Sought: which of 13 crystals of four elements has a mean nearest-neighbour distance of 2.36 Å, within 0.02 Å. The mean nearest-neighbour distance is calculated with PBEsol in the unnamed plane-wave code, one candidate at a time.

Known in advance for all candidates is the mean atomic mass, given in the following table.

```
candidate     structure  mean atomic mass (u)
Zr2TaNbN4         P-6m2                    64
Cd3HgTe3S          Pmm2                   119
YSc7In4N12         I4mm                    43
Ta2CrWN2           P4mm                   104
NbIrRu2O8          Imm2                    51
YHf3Mn3Ge6         P6mm                    94
HfTaNb2C4        P4/mmm                    74
Ti4PdPt3Ge4       P-43m                    98
Mg2CdWTe6          I4/m                   111
Ni3PtSiGe3           Pm                    77
Mg3Cu3SeS5         P3m1                    42
Hf2Nb2CrC5          R3m                    65
Cd4Hg2Te3Se3       P3m1                   123
```

The choice was guided by earlier results for crystals of four elements: where the mean atomic mass is higher, the mean nearest-neighbour distance is mostly larger as well.

1. The search starts with HfTaNb2C4, for which a mean nearest-neighbour distance of 2.24 Å is obtained.
2. Since the last value falls short of the target, a candidate with a higher mean atomic mass is chosen. YHf3Mn3Ge6 (94 u) gives 2.57 Å.
3. A straight line through the last two points meets the target at a mean atomic mass of about 81 u. Ni3PtSiGe3 is taken as nearest, at 77 u, and gives 2.35 Å.

This crystal meets the target. The search was completed in three runs.